At which biaxial strain in the (0001) plane does the density of Zr (hcp) reach 6.95 g/cm³, within 0.01 g/cm³? This is answered with PBEsol calculations in GPAW 26.7.0. Runs are available only at -3.6, -2.4, -1.2 and 0 %.

First run, at 0 %: 6.77 g/cm³.

The value is too low. Since stretching a crystal usually lowers its density, the next setting is -1.2 %, which gives 6.86 g/cm³.

By a linear estimate the target lies at about -2.4 %. The next run is at the nearest available setting, -2.4 %: 6.95 g/cm³.

The target was 6.95 g/cm³. This result is within tolerance, and the search stops here.